For WO3 (ReO3 type), the share of O replaced by N is varied until the distance to the site's neighbours comes to 1.929 Å within 0.002 Å, with each run calculated by r2SCAN in VASP. For now, the runs are limited to the settings 0, 4.17, 8.33 and 16.67 %.

At 16.67 %, the first result is 1.953 Å. Starting from an end setting gave a result that is too high. The search therefore proceeds in the one direction left open, to 8.33 %, where the result is 1.941 Å. Next comes 0 %, further along the same direction, because the last step was too small. The result is 1.904 Å. The linear estimate through the last two points is about 5.6 %. At 4.17 %, the nearest setting available, the result is 1.928 Å. This lies within the tolerance, so the search ends here.

Listed here, in the order they were made, are all the runs covered in this report.

| share replaced (%) | mean distance to neighbours (Å) |
|---|---|
| 16.67 | 1.953 |
| 8.33 | 1.941 |
| 0 | 1.904 |
| 4.17 | 1.928 |